**Picking one of the point defects in crystals that contain magnesium by its maximum gap near the Fermi level**

We search 11 point defects in crystals that contain magnesium for a maximum gap near the Fermi level of 0.8 eV, allowing 0.1 eV either way. One candidate at a time, the maximum gap near the Fermi level is calculated with PBEsol in SIESTA.

For each candidate, the distance to the site's neighbours is already known from earlier calculations. The values are collected in the following table.

| candidate | crystal structure | defect | mean distance to neighbours (Å) |
|---|---|---|---|
| MgHgF4 | Cmmm | S-doped, −0.8% biaxial strain in the (100) plane, cell of 24 atoms | 2.41 |
| LiMgP | P-62m | 5.56% Te | 2.86 |
| MgPbSeS | Cm | 11.1% Cl, −1.6% biaxial strain in the (11-20) plane | 2.93 |
| MgF2 | rutile | 25% O, −2.4% biaxial strain in the (001) plane | 2.02 |
| Mg3Zn4Se4S3 | Imm2 | 12.5% P | 2.35 |
| MgO | rock salt | 3.7% Bi | 2.33 |
| Mg2CdO3 | Immm | 6.67% F | 2.34 |
| Mg3ZnF8 | Pmmm | Ag-doped, cell of 36 atoms | 2.19 |
| Mg2AsCl | P3m1 | 11.1% Se, −1.2% biaxial strain in the (0001) plane | 2.56 |
| MgZnO2 | P3m1 | Al-doped, cell of 36 atoms | 1.83 |
| MgIn2S4 | I4_1/amd | Sn-doped, cell of 28 atoms | 2.70 |

Earlier results for point defects in crystals that contain magnesium show that those with a larger distance to the site's neighbours mostly have a smaller maximum gap near the Fermi level. We use this to guide the choice among the candidates. Our first calculation is for MgF2 with 25% O, with a result of 4.8 eV. That is too high, so next we take a crystal with a larger distance to the site's neighbours: LiMgP with 5.56% Te, whose distance to the site's neighbours is 2.86 Å. It gives 0.2 eV. Joining the last two results with a straight line points to a distance to the site's neighbours of about 2.75 Å. Among the remaining crystals, Sn-doped MgIn2S4 is closest with 2.70 Å. It yields 0.8 eV. So this crystal is the one we were searching for, and we can stop here.